**On the biaxial strain in the (001) plane required for a prescribed density of Si3Ge3SnC (Cm)**

For Si3Ge3SnC (Cm), the biaxial strain in the (001) plane is sought at which the density comes to 4.660 g/cm³, with a tolerance of 0.005 g/cm³. The runs are MACE-MPA-0 calculations performed in MACE. Calculations can be carried out only at -2.25, -1.5, -0.75 and 0 %.

The initial run is made at -1.5 % and yields 4.626 g/cm³. The current value is too low. It is known that stretching a crystal usually lowers its density. The search therefore moves to -2.25 %, which yields 4.659 g/cm³. The target, 4.660 g/cm³, is thus reached within the tolerance after two runs.